**Which of the crystals that contain cadmium has the bulk modulus we need**

This search covers 14 crystals that contain cadmium and looks for a bulk modulus of 152 GPa within 5 GPa, using SevenNet-l3i5+D3(BJ) as implemented in SevenNet for one candidate after another. From earlier calculations we already know the formation energy of every candidate. Here they are:

| candidate | structure | formation energy (eV/atom) |
|---|---|---|
| Mg4ZnCdTe6 | Cm | -0.66 |
| HfCd4SiO8 | P2/m | -1.91 |
| MgZn4CdO6 | Cm | -1.57 |
| Cs2CdSeSO6 | R3m | -1.47 |
| LiCd5O3F5 | R3m | -1.77 |
| BeCd3Te2Se2 | P3m1 | -0.40 |
| MgCdGe2O6 | R3 | -1.85 |
| MgCd3Te2Se2 | P3m1 | -0.56 |
| Zn4Cd3Se3S4 | R3m | -0.69 |
| Mg2CdO3 | P2_1/m | -2.20 |
| Zn3CdHg2S6 | Cm | -0.60 |
| MgCdSe2 | I-42d | -0.88 |
| Mg3CdO4 | P-43m | -2.25 |
| Cd4SiGeO8 | P2/m | -1.54 |

Earlier results for crystals that contain cadmium show that those with a higher formation energy mostly have a lower bulk modulus. We use this to guide the choice among the candidates.

First up is MgZn4CdO6, with a result of 127 GPa. Below target, so we go to HfCd4SiO8, whose formation energy is lower at -1.91 eV/atom. Result: 155 GPa. That meets the target of 152 GPa within the tolerance, and the search stops here.